At which biaxial strain in the (001) plane does Si4GeSn2C (Cm) have a density of 4.18 g/cm³, within 0.01 g/cm³? Calculations with TPSS in VASP provide the answer. We cannot choose the setting freely, because runs are possible only at -0.75, 0, +0.75 and +1.5 %.

We start at 0 % and obtain 4.26 g/cm³. Our current result is too high. We know from physics that stretching a crystal usually lowers its density. This points to +0.75 % as the next setting, and the calculation gives 4.22 g/cm³. The linear estimate from the last two runs is about +1.50 %. The nearest available setting is +1.5 %, and there the value is 4.18 g/cm³. This result is close enough to the target of 4.18 g/cm³, and the search stops after three runs.